Which of 12 crystals of three elements reaches an effective electron mass of 0.47 mₑ within 0.03 mₑ? I address this with PBEsol calculations in VASP, one candidate after another. Before these calculations, I relaxed the crystal structures with a different method, PBE.

From earlier calculations, I have the following values of minimum direct gap for the candidates.

```
candidate  structure  minimum direct gap (eV)
Lu2Si2O7        C2/m                      4.6
Al3GaP4        P-43m                      1.5
CdSnO3           R32                      0.5
Sc4In3N7        C2/m                      1.6
Zr2GeO6         C222                      4.6
Ca3Br4F2      I4/mmm                      4.1
Mg4HgO5         R-3m                      1.2
Ag3PS4         I-42m                      1.1
Li3GeC2         Imm2                      1.2
CaIn2Se4       I-42m                      1.0
LuY3O6            R3                      4.3
Mg4ZnO5       I4/mmm                      3.3
```

Earlier results for crystals of three elements show that those with a larger minimum direct gap mostly have a larger effective electron mass. I use this trend to guide the choice of the next candidate. A first calculation for CaIn2Se4 yields 0.17 mₑ. The value lies below the target, so I select Mg4ZnO5, with a larger minimum direct gap of 3.3 eV. I find 0.33 mₑ. Too low. A crystal with a larger minimum direct gap comes next, namely LuY3O6 at 4.3 eV, which gives 0.45 mₑ. I therefore take this crystal as the one I was looking for, since its result meets the target within the tolerance. In total I made three runs.